Out of 9 crystals of space group Pm, we want the one with an effective electron mass of 0.9 mₑ within 0.1 mₑ. The effective electron mass comes from LDA calculations in GPAW, done candidate by candidate. The atomic positions and cell shapes used here were obtained earlier with PBE+D3(BJ). For each candidate, the band gap is known from earlier calculations and is given in the following table.

| candidate | band gap (eV) |
|---|---|
| LuNbP2I2 | 0.977 |
| Sb8Se3S9 | 0.914 |
| Ga3InSe4 | 0.342 |
| Mo4TeSeS6 | 0.433 |
| Bi4Sb4Te6SeS5 | 0.345 |
| ZrHfP2Cl2 | 1.641 |
| Sb8Te3Se2S7 | 0.506 |
| Sb8Te5S7 | 0.364 |
| Sb8Te4SeS7 | 0.421 |

A useful guide for crystals of space group Pm: in earlier results, a larger band gap mostly came with a larger effective electron mass. We choose candidates with this in mind. We begin with Sb8Te4SeS7 and obtain 0.2 mₑ. Below target, so we go to ZrHfP2Cl2, whose band gap is larger at 1.641 eV. Result: 0.9 mₑ. This is within the tolerance, so the search ends with this crystal after two runs.